We searched for the strain along [001] under uniaxial stress that brought the volume per atom of Mn2TeS (C2/m) to 19.964 Å³, to within 0.010 Å³, using PBE calculations in VASP. Only a fixed set of settings was available for the simulations: -2.4, -1.6, -0.8 and 0 %.

The first run, at 0 %, gave 20.119 Å³. With the current value too high, the search drew on a basic fact: stretching a crystal usually gives it more volume. Following it, the next run was made at -1.6 % and gave 19.962 Å³. This matched 19.964 Å³ closely enough, and the search was complete. Interpolating between the runs, exactly 19.964 Å³ would have been reached at about -1.580 %.